# Finding the number of layers that gives WS2 (P6_3/mmc) a desired electron affinity

For WS2 (P6_3/mmc), we searched for the number of layers that brings the electron affinity to 4.24 eV, allowing a deviation of 0.01 eV, using rev-vdW-DF2 as implemented in Quantum ESPRESSO. Runs are available at 1, 2, 3 and 5 layers and at no other settings.

Our first calculation was done at 2 layers. It yields 4.16 eV.

This is too low. We needed a second point to see which direction helps and chose 5 layers, which gives 4.30 eV.

Since the target falls between the values obtained at 2 layers and 5 layers, the next run was placed at 3 layers, which yields 4.24 eV.

That result lies within the tolerance, and no further runs were needed. The search took three runs in total.